The question is at which biaxial strain in the (10-10) plane the minimum direct gap of GaN (wurtzite) reaches 1.26 eV, within 0.02 eV. I approached it with PBEsol calculations in Elk 10.4.9. Before these calculations, the structures were relaxed with a different method, PBE. It should be said that the calculations are restricted to 0, +0.8, +1.6 and +2.4 %.

At 0 %, the calculation gives 1.66 eV. Since the starting point was an extreme setting and the result was too high, the search can only move in one direction. The next candidate is +0.8 %, and it yields 1.53 eV. A straight line through the last two runs reaches the target at about +2.46 %. The nearest available setting is +2.4 %, which gave 1.27 eV. At +2.4 %, the result of 1.27 eV meets the target of 1.26 eV. This took three runs.